## Search over the pressure for a desired volume per atom of AlGaCO (P3m1)

Which pressure gives AlGaCO (P3m1) a volume per atom of 11.59 Å³, within 0.06 Å³? To find out, we ran PBEsol calculations in Quantum ESPRESSO 7.5 at several settings. We were able to run the calculations at 0, 5, 10, 15 and 20 GPa, and at no other settings.

Starting at 0 GPa, we obtain 11.95 Å³. Because pressure lowers the volume per atom, a result that is too high tells us which side of the range to try next. We therefore choose 10 GPa and obtain 11.24 Å³.

Based on a linear estimate through the last two runs, the target should lie at about 5.1 GPa. At 5 GPa, the nearest available setting, the result is 11.57 Å³. This is within the tolerance, and the search ends with three runs in total.